## Finding the pressure that gives YRu2Si2 (I4/mmm) a target maximum zone-centre phonon frequency without LO shift

For YRu2Si2 (I4/mmm), we look for the pressure giving a maximum zone-centre phonon frequency without LO shift of 459.5 cm⁻¹, accepting results within 3.0 cm⁻¹. The calculations use PBEsol in the unnamed code. Calculations can be carried out only at 0, 4, 8 and 12 GPa, so any answer is restricted to these settings.

Starting at 8 GPa gives a value of 440.9 cm⁻¹.

Since the value is too low and one run gives no sense of direction, 0 GPa is tried next. The result is 401.1 cm⁻¹.

The last two runs, joined by a straight line, point to about 11.7 GPa. Running at the nearest available setting, 12 GPa, gives 460.7 cm⁻¹.

This meets the target of 459.5 cm⁻¹ within the tolerance, which concludes the search.

A complete list of the runs, in chronological order, is given below.

```
pressure (GPa)  max. phonon at Γ, no LO shift (cm⁻¹)
8                                              440.9
0                                              401.1
12                                             460.7
```